Goal: among 11 films with (100) faces, a crystal with an electron affinity of 5.288 eV (within 0.100 eV). Each candidate was run singly with PBEsol in CP2K 2026.2. Before these runs, the structures had been relaxed using r2SCAN. Earlier calculations had given the band gap for every candidate. These values are listed below.

```
candidate       crystal structure    film  band gap (eV)
SrZrO3(100)                  Pnma   8.7 Å          3.563
GeSnO4(100)                 I-4m2   7.8 Å          1.494
Au4IN(100)                  I-4m2   7.2 Å          0.663
Si2GeSnC2(100)              I-4m2   3.5 Å          0.425
Cs2PdI6(100)               I4/mmm  13.8 Å          0.546
ZrHf3O8(100)                 Cmmm  10.3 Å          2.714
Sr2TaGaO6(100)               I4/m   8.3 Å          3.037
Zn3TeSeS(100)                Imm2   4.0 Å          1.878
Ba2SnPbO6(100)               I4/m   8.9 Å          0.316
KLaTiO4(100)               P4/nmm   9.5 Å          2.499
MgBi2O6(100)             P4_2/mnm   9.7 Å          0.461
```

Among films with (100) faces, a larger band gap had mostly gone with a smaller electron affinity in earlier results. The search was steered by this. Started with KLaTiO4(100), which gave 1.928 eV. Too low, so a crystal with a smaller band gap was taken next: Ba2SnPbO6(100) (band gap 0.316 eV). It gave 5.678 eV. A linear estimate gave a band gap of about 0.543 eV for the target. Among the remaining crystals, Cs2PdI6(100) (0.546 eV) came nearest. It gave 5.260 eV. The value fell within the tolerance, so the search ended with this crystal.